Finding the biaxial strain in the (0001) plane that gives In4Se3S (P3m1) a target minimum direct gap

At which biaxial strain in the (0001) plane does the minimum direct gap of In4Se3S (P3m1) come to 0.59 eV, within 0.03 eV? We answer this with calculations using PBE+D4 in VASP. We take the crystal structures as relaxed with PBE+D3(BJ) and do not relax them again. We restrict the calculations to the settings -2, -1, 0 and +1 %, since the setup admits no others.

At 0 %, the first calculation yields 0.40 eV. The result falls short of the target. We test +1 % to learn which way the value moves and get 0.23 eV. A straight line through the two latest runs points to about −1.1 %. The closest available setting, −1 %, returns 0.58 eV. The result meets the target of 0.59 eV within the tolerance, so the search stops here.